PBEsol calculations in GPAW locate the thickness of a film with (10-10) faces that gives Al3Cu2 (P-3m1) a density of states near the Fermi level of 0.404 states/eV per atom, within 0.010 states/eV per atom. The crystal structures come from an earlier relaxation with PBE. We can run calculations only at 3.6, 7.2, 10.8 and 14.4 Å.

A first calculation at 14.4 Å returns 0.322 states/eV per atom. The search opens at the extreme end of the range, and the result there is too low. That leaves settings on one side only. We run 7.2 Å next and obtain 0.398 states/eV per atom. That meets the target of 0.404 states/eV per atom within the tolerance, and the search stops.